This section determines the pressure at which CoNi2S4 (spinel) has a density of 5.259 g/cm³, within 0.020 g/cm³, using PBEsol in the unnamed plane-wave code. For this search, the permitted settings are 0, 4, 8 and 12 GPa and no others.

At 0 GPa, the first run gives 5.128 g/cm³.

So far the value is too low. Since pressure raises the density, the next setting lies on the side that corrects this, and 8 GPa gives 5.388 g/cm³.

A straight line through the last two runs reaches the target at about 4.0 GPa. The nearest available setting is 4 GPa, which gives 5.264 g/cm³.

The target of 5.259 g/cm³ is met within the tolerance, and no further runs are needed.